Target: a transverse strain of 0.4 % for B2PN (Cm), to within 0.1 %, by varying the strain along [001] under uniaxial stress. Calculations were done with GFN1-xTB in tblite 0.8.0. Only -2.4, -1.2, +1.2 and +2.4 % can be used as settings for the runs.

A first calculation at +1.2 % yields -0.3 %. The value so far is too low. Since a crystal that is stretched in one direction usually shrinks across it, the next run uses -1.2 %, which gives 0.4 %. This is close enough to 0.4 %, and the search ends after two runs.